Search over biaxial strain in the (010) plane for the density of Zn2As2O7 (C2/m)

This section finds, by r2SCAN calculations in VASP, the biaxial strain in the (010) plane at which the density of Zn2As2O7 (C2/m) comes within 0.01 g/cm³ of 5.00 g/cm³. Calculations are available only at -2, -1, 0, +1 and +2 %.

The search begins at 0 % with a result of 4.96 g/cm³.

The result is too low. The next setting, -1 %, was taken on the side indicated by the fact that stretching a crystal usually lowers its density. It gave 5.00 g/cm³.

This satisfies the tolerance for the target value 5.00 g/cm³, and the search ends after two runs.